I wanted to know at which biaxial strain in the (010) plane the volume per atom of TiVSi4 (Amm2) reaches 13.016 Å³, within 0.040 Å³. I answered this with calculations using PBEsol in VASP. I can only run the calculation at the following settings: -2.4, -1.2, 0, +1.2 and +2.4 %.

My first run was at 0 %, and the result is 13.306 Å³. The current value is too high. From physics, stretching a crystal usually gives it more volume. The next setting is therefore -2.4 %, and there the value is 12.935 Å³. Since the target falls between the results at -2.4 % and 0 %, the next run was at -1.2 %, between the two. The result is 13.117 Å³. Neither -2.4 % nor -1.2 % gives a result within the tolerance, although 13.016 Å³ lies between the two, and no setting lies between them. I report -2.4 % as the closest, at 12.935 Å³. A straight line through both results meets 13.016 Å³ at about -1.9 %.

The table below records every run, in the order in which I performed them.

```
strain (%),volume per atom (Å³)
0,13.306
-2.4,12.935
-1.2,13.117
```